The aim is to find, among 9 crystals that contain silicon, one with a minimum direct gap of 1.1 eV, give or take 0.2 eV. Candidates are calculated one by one with HSE06@PBE in GPAW 26.7.0. Before these calculations, the crystal structures were relaxed with PBEsol. For every candidate, the mean atomic mass is known in advance, as the table shows.

| candidate | structure | mean atomic mass (u) |
|---|---|---|
| Si3SnO8 | P3m1 | 28 |
| Sr2Si | Pnma | 68 |
| HfSiGeSnO8 | Imm2 | 44 |
| BeSiP2 | R3m | 25 |
| Ag2SiF6 | Fm-3m | 40 |
| Si3Ge3N8 | Cc | 30 |
| SiGeSeS3 | P1 | 46 |
| ZrZn2SiO6 | R3 | 35 |
| SnSiO3 | R-3 | 39 |

In earlier results for crystals that contain silicon, a smaller minimum direct gap mostly came with a higher mean atomic mass, so the mean atomic mass serves as a guide.

We start with SnSiO3. Its minimum direct gap comes out at 3.9 eV. The result is above the target. Moving to a higher mean atomic mass, we try Sr2Si (68 u), which gives 0.8 eV. Too low, so the next pick has a lower mean atomic mass. That is SiGeSeS3, at 46 u, and it comes out at 3.2 eV. The results so far, together with the search rule, narrow the wanted mean atomic mass to between 46 u and 68 u. Unfortunately, no candidate left to try falls there, so the search ends here. The closest value we saw was 0.8 eV, for Sr2Si.